This section determines the strain along [001] under uniaxial stress at which Hf3N2O3 (Cmcm) attains an effective electron mass of 0.918 mₑ, within 0.003 mₑ, using r2SCAN calculations carried out in VASP. Calculations are available at 0, +0.75, +1.5 and +2.25 % and at no other settings.

The search opens with a run at 0 %, which gives 1.251 mₑ. Too high a value from the first run, made at the end of the available range, leaves only one direction open. The next run therefore uses +0.75 % and gives 0.927 mₑ. The last step went in the right direction but not far enough, so the next run goes further, to +2.25 %. It gives 0.909 mₑ. The linear estimate from the last two runs is about +1.50 %, and the nearest available setting, +1.5 %, yields 0.916 mₑ. Here the result agrees with the target of 0.918 mₑ to within the tolerance, and the search closes after four runs.